Calculations with PBEsol+DMFT in w2dynamics are made, candidate by candidate, to find which of 9 crystals that contain selenium reaches a maximum instantaneous d-shell moment of 1.990 μB within 0.030 μB. Before these calculations, the structures were relaxed with rev-vdW-DF2. The calculations assume a paramagnet at 600 K.

For each candidate, the maximum lasting d-shell moment has been obtained in earlier calculations. The values are as follows.

| candidate | max. lasting moment of a d shell (μB) |
|---|---|
| Zn2CrSe4 (P-42m) | 2.20 |
| CrCu2Se4 (P-42m) | 0.17 |
| VSe2 (R3m) | 0.58 |
| VSe2 (CdI2 type) | 0.54 |
| CrNi2Se4 (P-42m) | 0.26 |
| HfVSe4 (P-3m1) | 0.98 |
| NbSe2 (R3m) | 0.28 |
| VSeS (R-3m) | 0.48 |
| Mn2CrSe4 (P-42m) | 3.78 |

For crystals that contain selenium, earlier results indicate that the maximum instantaneous d-shell moment is mostly larger where the maximum lasting d-shell moment is larger. Candidates are chosen accordingly. For Mn2CrSe4, the first candidate, a maximum instantaneous d-shell moment of 3.918 μB is obtained. As the last value lies above the target, VSeS, with a smaller maximum lasting d-shell moment of 0.48 μB, follows. It yields 1.904 μB. A straight line through the last two results puts the target at a maximum lasting d-shell moment of about 0.62 μB. Of the remaining candidates, VSe2 (R3m) comes nearest (0.58 μB) and gives 1.920 μB. A larger maximum lasting d-shell moment is sought because the last value is too low. The candidate HfVSe4 (0.98 μB) is taken and gives 2.008 μB. This crystal is therefore the one sought, and the search ends after four runs.